Among 11 zirconium vacancies, a crystal with a defect formation energy of 2.2 eV, within 0.2 eV, was sought by calculating the defect formation energy of one candidate after another with PBE in Quantum ESPRESSO 7.5. The outward shift of the neighbours of each candidate is known from earlier calculations and is listed in the following table.

| candidate | crystal structure | defect | mean outward shift of neighbours (Å) |
|---|---|---|---|
| Zr3HfCN3 | R3m | Zr vacancy (site 2 of 3), cell of 31 atoms | 0.09 |
| ZrHfN2 | P-6m2 | Zr vacancy, cell of 35 atoms | 0.10 |
| Zr10Al6O | P-31m | Zr vacancy (site 3 of 3), cell of 33 atoms | -0.14 |
| ZrNbO4 | P-4m2 | Zr vacancy, cell of 23 atoms | 0.34 |
| ZrTi2O | Cmmm | Zr vacancy (4-fold site), cell of 31 atoms | 0.08 |
| ZrAl3 | I4/mmm | Zr vacancy, cell of 35 atoms | -0.05 |
| ZrAs | P6_3/mmc | Zr vacancy, cell of 31 atoms | -0.08 |
| Zr3O | R-3c | Zr vacancy, cell of 31 atoms | 0.06 |
| ZrHfO4 | P-4m2 | Zr vacancy, cell of 23 atoms | 0.10 |
| ZrTaC2 | P4/mmm | Zr vacancy, cell of 31 atoms | 0.03 |
| ZrHf | WC type | Zr vacancy, cell of 35 atoms | -0.02 |

For zirconium vacancies, earlier calculations indicate that the defect formation energy is mostly higher where the outward shift of the neighbours is larger. The search made use of this.

1. Starting with the Zr vacancy in Zr3HfCN3, the calculation gives a defect formation energy of 4.8 eV.
2. The result lies above the target, and the search moves to a smaller outward shift of the neighbours. For the Zr vacancy in ZrTaC2 (0.03 Å) the calculation yields 6.5 eV.
3. With the Zr vacancy in ZrTaC2, the result moved away from the target despite the rule of thumb, a sign that the outward shift of the neighbours does not account for everything. As the value is above the target, the Zr vacancy in ZrAs is chosen next for its smaller outward shift of the neighbours of -0.08 Å, and it gives 0.5 eV.
4. A straight line through the last two results puts the target at an outward shift of the neighbours of about -0.05 Å. Of the remaining candidates, the Zr vacancy in ZrAl3 comes closest with -0.05 Å, and it gives 1.0 eV.
5. Since the value falls short of the target, the next candidate is the Zr vacancy in ZrHf, whose outward shift of the neighbours is larger at -0.02 Å. Its result is 2.1 eV.

This crystal is therefore the one that was sought, and the search ended there.